Let us find the biaxial strain in the (10-10) plane at which ZnS (wurtzite) reaches a minimum direct gap of 2.118 eV, to within 0.010 eV. We try settings one at a time, calculating each with VASP 6.6.1 at the PBE level. For this exercise, a calculation can be done at -1, 0, +1 and +2 %, but not in between or beyond these values.

Our first try is at 0 %, and it comes out at 2.077 eV.

Too low so far. To see which way the value moves, we make a second run at +1 %, which gives 1.962 eV.

That moved us away from the target. We turn around and run -1 %, which gives 2.114 eV.

This is within the tolerance, so the search ends here.